We determine the pressure at which the lattice parameter a of CsGaSeO (Pmm2) reaches 3.354 Å within 0.001 Å, using LDA calculations in CP2K. Calculations are available only at the following settings: 0, 0.5, 1 and 1.5 GPa.

The first setting, 0 GPa, yields 3.377 Å. It is known that pressure usually shortens the lattice parameters. As the value so far is too high, the search moves to 0.5 GPa, which gives 3.369 Å. A linear fit to the two most recent results places the target near 1.44 GPa. At 1.5 GPa, the nearest setting available, the result is 3.354 Å. This lies within the tolerance, and the search ends.

The following table gives each run described above, in the order in which it was made.

```
pressure (GPa),a (Å)
0,3.377
0.5,3.369
1.5,3.354
```